Question: at which pressure does V2Ni (antifluorite) reach a maximum zone-centre phonon frequency without LO shift of 263.09 cm⁻¹, to within 2.00 cm⁻¹? The answer comes from PET-OMat-S calculations run in UPET. The available runs cover 0, 3, 6 and 12 GPa, and nothing in between or beyond.

The first run, at 0 GPa, gives 226.04 cm⁻¹.

At the end of the range, the first run gave a value that is too low. That leaves settings on one side only. Next is 6 GPa, which gives 245.46 cm⁻¹.

The last two points, joined by a straight line, hit the target at about 11.4 GPa. At 12 GPa, the nearest setting on offer, the result is 262.63 cm⁻¹.

This is close enough to the target of 263.09 cm⁻¹, and the search ends after three runs.